The task is to find, among 11 crystals that contain titanium, a crystal whose mean nearest-neighbour distance is 2.053 Å. A deviation of 0.030 Å is allowed. The calculations use LDA in SIESTA, one crystal after another.

The mean atomic mass of each candidate is already known. It is listed below.

```
candidate           mean atomic mass (u)
Zr4TiN5 (R-3m)                     48.28
Ti2Se3S (Cm)                       60.78
Ti2SiGe (Pmmm)                     49.11
KTiCuN2 (P-4m2)                    35.70
HfTiCuSb3 (Pmm2)                  109.20
Zr3TiO8 (Immm)                     37.46
ZrTiO4 (Cm)                        33.85
TiCrN2 (P4/mmm)                    31.97
TiSnSe4 (P2_1/m)                   80.41
ZrHfTiSiO8 (P2)                    39.47
Ti3V3Al2C4 (P-3m1)                 33.20
```

Earlier results for crystals that contain titanium show that those with a higher mean atomic mass mostly have a larger mean nearest-neighbour distance. We use this to choose the next candidate.

The first candidate is Ti2SiGe. Its mean nearest-neighbour distance comes out as 2.598 Å.

This is too high. So we pick a crystal with a lower mean atomic mass: Ti3V3Al2C4, with 33.20 u. It gives 2.145 Å.

We are too high. A crystal with a lower mean atomic mass should help. TiCrN2 has 31.97 u and gives 2.054 Å.

The search ends here, since this crystal is the one we looked for.